# Finding the strain along [001] under uniaxial stress that gives Mg2SiSnN4 (I-4) a set transverse strain

We calculate the transverse strain of Mg2SiSnN4 (I-4) with MACE-MPA-0 in MACE 0.3.16 at several values of the strain along [001] under uniaxial stress until it equals -0.593 % within 0.080 %. Runs can be made at -2, -1, +1 and +2 % only.

Start at -1 %, which gives 0.397 %. So far the value is too high, and a crystal that is stretched in one direction usually shrinks across it. This points to +1 %, giving -0.391 %. Going on in the same direction, the run at +2 % gives -0.773 %. The target -0.593 % lies between the results for +1 % and +2 %, but neither is within the tolerance. Closest is +2 %, with -0.773 %. A straight line between the two reaches the target at about +1.5 %.

Here are the runs in the order they were carried out.

| strain (%) | transverse strain (%) |
|---|---|
| -1 | 0.397 |
| 1 | -0.391 |
| 2 | -0.773 |